## Finding the right biaxial strain in the (100) plane for the band gap of VPb2SbO6 (Amm2)

We looked for the biaxial strain in the (100) plane that brings the band gap of VPb2SbO6 (Amm2) to 1.467 eV, with a tolerance of 0.006 eV, using AM05 in SIESTA 5.4.2. The structures we used were relaxed beforehand with a different method, PBE. The runs were limited to 0, +0.75, +1.5 and +2.25 %, so no other settings were available to us.

We started at 0 % and got 1.455 eV. The value from the first run, at the extreme setting, was too low. With only one direction left to go, we moved on to +1.5 %. This run gave 1.514 eV.

With the target between the values at 0 % and +1.5 %, the obvious next step is +0.75 %, which lies in between: 1.486 eV. The target of 1.467 eV lies between the results for 0 % and +0.75 %, which are neighbouring settings, but neither result is within the tolerance. The closest one is 0 % with 1.455 eV. A straight line between the two results would reach the target at about +0.29 %.